## Band gap of crystals that contain zinc: search for a target value

Which of 12 crystals that contain zinc has a band gap of 0.8 eV, within 0.1 eV? Candidates were calculated one at a time with PBEsol in Quantum ESPRESSO 7.5.

Each candidate's volume per atom, known from previous calculations, is shown in the table below.

\begin{tabular}{lrr}
\hline
candidate & structure & volume per atom (Å³) \\
\hline
NaZnHI2 & Pmmm & 23.7 \\
ZnTe & P6\_422 & 25.1 \\
Zn2CdP2 & P-42m & 19.4 \\
ZnCd5Se6 & R3 & 27.2 \\
MgZn4CdO6 & P3 & 12.4 \\
Mg3Zn2S5 & Immm & 16.7 \\
CaZnSi2O6 & C2/c & 11.1 \\
Mn3Zn12Fe & Im-3m & 12.8 \\
TiZnO3 & R-3c & 10.2 \\
ZnCoSO & P3m1 & 14.5 \\
BaZn2Ni & R3m & 21.7 \\
MgZnO2 & F-43m & 11.8 \\
\hline
\end{tabular}

The choice was guided by earlier results for crystals that contain zinc, in which a larger volume per atom mostly went with a smaller band gap.

The first candidate was ZnCoSO, with a band gap of 0.0 eV. Being too low, the result pointed to a smaller volume per atom. CaZnSi2O6 (11.1 Å³) was calculated next and gave 4.2 eV. A linear estimate from the last two results pointed to a volume per atom of about 13.9 Å³. The nearest remaining candidate was Mn3Zn12Fe (12.8 Å³), which gave 0.0 eV. From the last two results, a linear estimate placed the target near a volume per atom of 12.5 Å³. The candidate closest to this, MgZn4CdO6 with 12.4 Å³, gave 0.9 eV. That result was within the tolerance, and the search among the crystals ended with this one.